This section finds the biaxial strain in the (001) plane that gives Fe2Co3Pt3 (P4mm) a volume per atom of 13.26 Å³, within 0.01 Å³. All runs used MACE-MPA-0 as implemented in MACE. Only 0, +0.8, +1.6 and +2.4 % are available as settings for the runs.

The run at +2.4 % gives 13.42 Å³.
The current result is too high. Because stretching a crystal usually gives it more volume, the search moved to +0.8 %, which gave 13.34 Å³.
The step was in the right direction but too short. A run at 0 % gives 13.26 Å³.
The result is close enough to 13.26 Å³, so no further runs were needed.